**A crystal with a target minimum direct gap among films that contain selenium**

I wanted to find, among 13 films that contain selenium, one with a minimum direct gap of 0.342 eV give or take 0.060 eV. Each candidate was calculated in turn with LDA in CP2K. From earlier calculations I already had the mean nearest-neighbour distance of each candidate:

| candidate | crystal structure | film | mean nearest-neighbour distance (Å) |
|---|---|---|---|
| Ga2Cu2Te3Se(110) | – | 8 Å, Se at the surface | 2.4501 |
| Sc2GeTe2Se2(100) | Imm2 | 5.6 Å | 2.5850 |
| Sn3Te2Se(010) | C2/m | 13.1 Å | 2.8620 |
| SnSe(110) | rock salt | 12.6 Å | 2.7616 |
| Zn3Hg2SeS4(010) | Imm2 | 7.9 Å | 2.3224 |
| Ge2SnTe2Se(11-20) | P3m1 | 4.2 Å | 2.6880 |
| ZnSe(10-10) | wurtzite | 6.9 Å | 2.3526 |
| CdPbSeS(11-20) | R3m | 4.0 Å | 2.5617 |
| ZnHgSe2(11-20) | R3m | 6.2 Å | 2.4381 |
| Cd2HgTe2Se(11-20) | P3m1 | 4.5 Å | 2.6503 |
| Zn2TeSe(11-20) | P3m1 | 8.3 Å | 2.4262 |
| GeSnTeSe(11-20) | R3m | 4.2 Å | 2.6459 |
| Zn3Cd2Se2S3(11-20) | R3m | 7.9 Å | 2.3294 |

In earlier results for films that contain selenium, the ones with a larger mean nearest-neighbour distance mostly had a smaller minimum direct gap, which is what I used here.

1. For ZnHgSe2(11-20), my first candidate, the minimum direct gap is 1.197 eV.
2. Since the value is too high, the next choice is Ge2SnTe2Se(11-20), whose mean nearest-neighbour distance is larger at 2.6880 Å. The result is 0.771 eV.
3. With the value too high, the next candidate is SnSe(110), with a larger mean nearest-neighbour distance (2.7616 Å). It yields 0.359 eV.

This is the one, and the search ends here.